Which of the films that contain lithium has the wanted ionisation energy

Which of 10 films that contain lithium has an ionisation energy of 5.4 eV, within 0.1 eV? The ionisation energy is calculated with LDA in SIESTA, one candidate at a time. Structures had been relaxed with PBEsol before these calculations.

Known values of the band gap, from earlier calculations:

| candidate | crystal structure | film | band gap (eV) |
|---|---|---|---|
| Na3LiS4(11-20) | P-6m2 | 4.3 Å | 1.6 |
| Li4TaAlO6(010) | Amm2 | 10.3 Å | 3.1 |
| NaLiSb2Se4(010) | Cm | 8.6 Å | 0.4 |
| LiGaGe(11-20) | P6_3mc | 4.2 Å | 0.2 |
| LiGaS2(11-20) | P3m1 | 7.6 Å | 1.9 |
| Li4CuAuSb2(11-20) | R3m | 9.0 Å | 0.1 |
| LiNbS3(11-20) | R-3 | 12.3 Å | 1.0 |
| LiTaO3(100) | Cmcm | 6.6 Å | 4.1 |
| NaLiS2(010) | C2/m | 11.4 Å | 1.0 |
| CaLiP(10-10) | P-62m | 18.0 Å | 1.2 |

For films that contain lithium, earlier results link a larger band gap to a higher ionisation energy in most cases, which helps pick the next candidate.

Li4CuAuSb2(11-20) comes first. Its ionisation energy is 3.4 eV. The last result is too low. A larger band gap points to Na3LiS4(11-20) (1.6 eV), which gives 3.9 eV. Below the target. Li4TaAlO6(010) has a larger band gap, 3.1 eV, and gives 5.4 eV. This is the crystal that was looked for, so the search ends.